From a set of 11 crystals of space group C222_1, a crystal with a band gap of 8.099 eV, within 0.400 eV, is to be found. For this, GLLB-SC calculations in GPAW are carried out on one candidate after another. The underlying structures are those obtained from an earlier relaxation with PBEsol.

The following table lists the candidates with their previously known mean atomic mass.

```
candidate,mean atomic mass (u)
GeSnF4,44.56
MgZnHgTe3,112.18
GaPO4,27.45
Si3GeC2,30.15
Y3TaO7,50.88
Si4GeSn,50.61
SiGeO4,27.45
SiO2,20.03
Li2BeSiO4,14.37
GeO2,34.88
Si2Ge3Sn,65.46
```

Earlier results for crystals of space group C222_1 show that those with a higher mean atomic mass mostly have a smaller band gap. This guides the choice of candidates.

Beginning with GeSnF4, the calculation yields a band gap of 5.548 eV. This is below the target, so a crystal with a lower mean atomic mass is taken next. The choice is GaPO4, whose mean atomic mass is 27.45 u, and it gives 8.000 eV. The crystal thus meets the target of 8.099 eV, and the search concludes.